Which of 10 crystals of space group Amm2 has a maximum lasting d-shell moment of 0.077 μB, within 0.003 μB? To answer this, we calculate the maximum lasting d-shell moment of one candidate after another with PBEsol+DMFT in w2dynamics 1.1.5 on the bands of Quantum ESPRESSO 7.5. The crystal structures used here had previously been relaxed with r2SCAN. The calculations assume a paramagnet at 600 K.

The maximum instantaneous d-shell moment of each candidate is known from earlier calculations and is listed in the following table.

| candidate | max. instantaneous moment of a d shell (μB) |
|---|---|
| VWB2 | 1.75 |
| TaMoSi2Ge2 | 1.73 |
| ZrHf2TiN2 | 1.49 |
| TiVB2 | 1.80 |
| VW2CN2 | 1.71 |
| Sr2Ni2S5O | 1.07 |
| V2Co4SiGe3 | 2.69 |
| Zr2HfTiN2 | 1.50 |
| Ni2BC | 1.05 |
| V3CN2 | 1.69 |

Among crystals of space group Amm2, a larger maximum instantaneous d-shell moment has mostly gone together with a larger maximum lasting d-shell moment in earlier results. We use this tendency to choose among the candidates.

The first calculation, for VWB2, yields a maximum lasting d-shell moment of 0.108 μB.

The value lies above the target, which points to a crystal with a smaller maximum instantaneous d-shell moment. For VW2CN2, with 1.71 μB, the result is 0.100 μB.

The result exceeds the target. We therefore turn to V3CN2, whose maximum instantaneous d-shell moment is smaller at 1.69 μB, and obtain 0.101 μB.

The rule of thumb fails for V3CN2, whose result lies further from the target. Other factors besides the maximum instantaneous d-shell moment must play a part. We continue the search. As the result is too high, we proceed to Zr2HfTiN2, whose maximum instantaneous d-shell moment of 1.50 μB is smaller. The calculation gives 0.079 μB.

The result matches the target of 0.077 μB within the tolerance, so this is the crystal we were looking for.